The aim here is to find the share of Sc replaced by Lu at which GdScO3 (Pnma) has a mean nearest-neighbour distance of 2.1439 Å, within 0.0030 Å. The mean nearest-neighbour distance was calculated with SevenNet-l3i5 in SevenNet. The setting can take only the values 0, 25, 50, 75 and 100 %, and no other values were available for the calculations.

At 75 %, the first calculation yields 2.1869 Å. The result is too high, but with only one point the direction of change is unknown. A second run at 50 % gives 2.1610 Å. A straight line through the last two runs reaches the target at about 33 %. The nearest available setting is 25 %, which gives 2.1492 Å. Moving in the same direction, but further, to 0 %, gives 2.1423 Å. The result falls within the tolerance, which completes the search after four runs. Interpolation between the runs suggests that the value equals 2.1439 Å at about 5.8 %.